**Minimum direct gap among films with (11-20) faces that contain nitrogen**

We look for a minimum direct gap of 2.684 eV, within 0.080 eV, among 12 films with (11-20) faces that contain nitrogen. Each candidate gets its own PBEsol calculation in Quantum ESPRESSO 7.5. Earlier calculations give the mean nearest-neighbour distance for each candidate. The values are listed below.

| candidate | crystal structure | film | mean nearest-neighbour distance (Å) |
|---|---|---|---|
| Ga2In2AsPN2(11-20) | – | 7 Å, P at the surface | 2.1471 |
| Sc3AlN4(11-20) | R-3m | 6.2 Å | 2.0001 |
| Al2PN(11-20) | P3m1 | 3.5 Å | 1.9109 |
| AlInSbN(11-20) | P3m1 | 3.9 Å | 2.0649 |
| Al2Ga5In3N10(11-20) | – | 8 Å, Al at the surface | 1.9148 |
| MgGeN2(11-20) | R3m | 4.8 Å | 1.8399 |
| In2PN(11-20) | P3m1 | 5.7 Å | 2.2132 |
| AlBPN(11-20) | P3m1 | 4.7 Å | 1.6823 |
| In4AsP2N(11-20) | R3m | 8.1 Å | 2.3809 |
| Al3B5As2N10(11-20) | – | 7 Å, As at the surface | 1.6119 |
| AlBN2(11-20) | P3m1 | 10.0 Å | 1.5983 |
| AlGa2N3(11-20) | P3m1 | 6.3 Å | 1.8579 |

Earlier work on films with (11-20) faces that contain nitrogen links mean nearest-neighbour distance to minimum direct gap. A larger mean nearest-neighbour distance mostly comes with a smaller minimum direct gap. The choice of candidates follows this.

Sc3AlN4(11-20) is calculated first and gives 1.391 eV.

The value falls short. A smaller mean nearest-neighbour distance should help, so AlBN2(11-20) (1.5983 Å) is next. It gives 2.663 eV.

Its result lies within the tolerance of the target value, 2.684 eV. This crystal is the one sought.